We set out to find which biaxial strain in the (0001) plane gives CuHClF (R3m) a minimum direct gap of 0.964 eV, within 0.005 eV, by calculating with LDA in VASP. Each structure had first been relaxed with PBE+D3(BJ), a separate method from that used for the calculations themselves. The calculations can only be run at a fixed set of settings, however: -1, 0, +1 and +2 %.

We begin at 0 %, which yields 0.999 eV. This is above the target, but one run alone cannot say in which direction to move. A second run at +2 % gives 0.924 eV.

If the last two results are joined by a straight line, the target lies at about +0.9 %. The nearest setting available, +1 %, gives 0.962 eV. This falls within the tolerance of the target, and the search ends after three runs.